The band gap of CaSn2PbO6 (P4/mmm) should come to 1.76 eV, within 0.06 eV. I searched for the pressure that does this, using PBE in CP2K 2026.2. I didn't relax the structures with the method used here. They had been relaxed with PBEsol beforehand. The calculations can only be done at 0, 5, 10, 15 and 20 GPa, so those are the values to pick from.

The starting point was 20 GPa, which gave 2.69 eV. The first run used a setting at one end of the range, and its value was too high. So only settings on one side are left. Next I tried 10 GPa. It gives 2.10 eV.

From the last two runs, a linear estimate gives roughly 4.2 GPa. So I ran 5 GPa, the nearest setting. That gave 1.77 eV. This lies within the tolerance of the target. The search took three runs.